PBEsol calculations in the unnamed code are used to identify, among 9 crystals of space group P-4m2 that contain arsenic, a crystal whose formation energy equals −0.294 eV/atom within 0.020 eV/atom. One candidate is calculated at a time. The table below lists the previously known mean atomic mass of each candidate.

| candidate | mean atomic mass (u) |
|---|---|
| Al3AgAs2Se2 | 62 |
| In2SbAs | 107 |
| AlInAs2 | 73 |
| GaIn3As2P2 | 78 |
| Al3AuAs2Se2 | 73 |
| In3AgAs2Se2 | 95 |
| Ga3AsP2 | 58 |
| AlGa2Sb4As | 91 |
| Al3CuAs2Se2 | 57 |

In previous results for crystals of space group P-4m2 that contain arsenic, the mean atomic mass and the formation energy tend to rise together, so a higher mean atomic mass is taken to indicate a higher formation energy when candidates are selected. The search begins with AlGa2Sb4As, for which a formation energy of 0.061 eV/atom is calculated. The value exceeds the target, so a candidate with a lower mean atomic mass is chosen. For Al3AgAs2Se2 (62 u), −0.487 eV/atom is obtained. A higher mean atomic mass is sought next because the value is too low, and AlInAs2, with a mean atomic mass of 73 u, gives −0.306 eV/atom. The target of −0.294 eV/atom is thus met by this crystal, and no further candidates were examined.